Band gap among films that contain cadmium

Among 11 films that contain cadmium, one is sought whose band gap equals 0.914 eV, to within 0.090 eV. Candidates are calculated one after another with PBE, using VASP 6.6.1.

The mean nearest-neighbour distances of the candidates are known from previous calculations and are given below.

| candidate | crystal structure | film | mean nearest-neighbour distance (Å) |
|---|---|---|---|
| Cd2AgAuSb2(11-20) | R3m | 9.4 Å | 2.8423 |
| Mg2ZnCdS4(11-20) | P3m1 | 8.1 Å | 2.3834 |
| HfAl2CdO6(11-20) | P-3m1 | 6.8 Å | 1.8807 |
| Mg6CdPb(0001) | – | 10 Å, Pb at the surface | 3.1181 |
| CdTe(11-20) | wurtzite | 11.7 Å | 2.8234 |
| Cd4HgS5(100) | I-4m2 | 6.3 Å | 2.5149 |
| Cd2TeS(110) | – | 9 Å, S at the surface | 2.6240 |
| Cd2Sn3O8(100) | C2/m | 10.6 Å | 2.0995 |
| CdAg2(100) | Immm | 9.1 Å | 2.8950 |
| Y2ZrCdO6(001) | P2_1/c | 11.5 Å | 2.1193 |
| SrCd2Sb2(11-20) | P-3m1 | 7.2 Å | 2.9714 |

Among films that contain cadmium, previous calculations indicate that a larger mean nearest-neighbour distance generally accompanies a smaller band gap. The search is directed accordingly.

1. The initial candidate, HfAl2CdO6(11-20), gives a value of 2.182 eV.
2. Since the value exceeds the target, the search turns to a crystal with a larger mean nearest-neighbour distance, namely Mg2ZnCdS4(11-20) (2.3834 Å). The result is 2.602 eV.
3. For Mg2ZnCdS4(11-20), the result moved away from the target in spite of the rule of thumb. Evidently the mean nearest-neighbour distance is not all that matters, and further candidates are considered. Since the value exceeds the target, the search turns to a crystal with a larger mean nearest-neighbour distance, namely Mg6CdPb(0001) (3.1181 Å). The result is 0.000 eV.
4. A linear estimate from the last two results puts the target near a mean nearest-neighbour distance of 2.8600 Å. Of the candidates still available, Cd2AgAuSb2(11-20), at 2.8423 Å, is closest, and its calculation yields 0.000 eV.
5. This result is too low, so a crystal with a smaller mean nearest-neighbour distance is taken next: Cd2TeS(110), whose mean nearest-neighbour distance is 2.6240 Å. It gives 0.950 eV.

The value lies within the tolerance of the target, and the crystal sought has been identified after five runs.